Searching crystals that contain sulfur for a target mean nearest-neighbour distance

This page records a search among 10 crystals that contain sulfur for a mean nearest-neighbour distance of 2.636 Å, with a tolerance of 0.030 Å. Each candidate is calculated in turn with PBEsol in the unnamed plane-wave code. The table below gives the mean atomic mass of each candidate, which is already known.

```
candidate    structure  mean atomic mass (u)
MgZn2CdS4         P3m1                 49.46
La2TaNbS8           C2                 67.35
LaS2            P4/nmm                 67.68
LuS          rock salt                103.52
Pb5Te2Se2S         R3m                148.12
GaCd2AgSe3S         Cm                 83.92
ZnCd3SeS3         Ima2                 72.22
HfSF2           P4/mmm                 62.14
AlInSO2             P1                 41.17
Na2BeSnS4          I-4                 37.74
```

In earlier work on crystals that contain sulfur, the mean nearest-neighbour distance has generally been larger where the mean atomic mass is higher, so we pick candidates with that in mind. The search begins with ZnCd3SeS3, giving 2.424 Å. The result is too low. Choosing a higher mean atomic mass, we take LuS, whose mean atomic mass is 103.52 u, and get 2.653 Å. The result meets the target of 2.636 Å, so this is the crystal we wanted.